This section looks at the transverse strain of Cu4SbAs (P4mm). We look for the strain along [100] under uniaxial stress where it equals -0.594 %, within 0.060 %. All runs use PBEsol in VASP. Only the following settings are possible for the runs: -2, -1, +1 and +2 %.

We start at +1 %. The result is -0.297 %.

The value so far is too high. We know that a crystal that is stretched in one direction usually shrinks across it. So the next run used +2 %. It gave -0.576 %.

This result is within the tolerance. The search took two runs in total.